# Using biaxial strain in the (0001) plane to adjust the mean nearest-neighbour distance of In7As2P5 (R3m)

The question is this. At which biaxial strain in the (0001) plane does the mean nearest-neighbour distance of In7As2P5 (R3m) reach 2.5807 Å, within 0.0005 Å? We answer it with calculations using PBE+D3(BJ) in CP2K. Not every setting can be computed. The runs are limited to 0, +0.5, +1 and +1.5 %.

The search begins at 0 %, and this run gives 2.5744 Å.

Here the result is too low. Since stretching a crystal usually moves its atoms apart, we can tell where to look rather than guess. The next run uses +1 %, and it yields 2.5807 Å.

This is within the tolerance of the target, so the search ends after two runs.